# Finding the strain along [010] under uniaxial stress that gives MnFe2Pt (Pmm2) a chosen density

The question is at which strain along [010] under uniaxial stress the density of MnFe2Pt (Pmm2) reaches 11.114 g/cm³, within 0.006 g/cm³. Calculations with PBE in VASP answer it. Only the settings -3, -1.5, 0, +1.5 and +3 % are available for runs.

A first calculation at 0 % yields 11.182 g/cm³. The value so far is too high. It is known that stretching a crystal usually lowers its density. The next setting is chosen on the side this points to. That setting is +1.5 %. It gives 11.133 g/cm³. The last step fell short. Going on to +3 % gives 11.112 g/cm³. This meets the target. The answer is +3 %, with a value of 11.112 g/cm³. The search took three runs. By interpolation, the value of 11.114 g/cm³ lies at about +2.86 %.